The question is at which pressure the lattice parameter c of BeTe (NiAs type) comes to 5.6789 Å, within 0.0200 Å. It is settled by r2SCAN calculations run in GPAW. We can run at 0, 5, 10 and 20 GPa, nothing in between.

A first calculation at 5 GPa yields 5.9110 Å.

Current result too high, and pressure usually shortens the lattice parameters, so the search moves to 20 GPa. Result: 5.6864 Å. Target reached within the tolerance after two runs, so no further runs are needed.